Which strain along [110] under uniaxial stress gives BaSrHf2O6 (P4/mmm) a density of 7.740 g/cm³, within 0.006 g/cm³? To find out, we ran PBE calculations in Quantum ESPRESSO 7.5 at several settings. We were able to run the calculations at -1, 0, +1 and +2 %, and at no other settings.

The initial setting is 0 %, and it gives 7.780 g/cm³. With the value too high, the choice of the next setting follows from the fact that stretching a crystal usually lowers its density. Accordingly, +1 % is tried next, and it yields 7.742 g/cm³. This lies within the tolerance, which completes the search.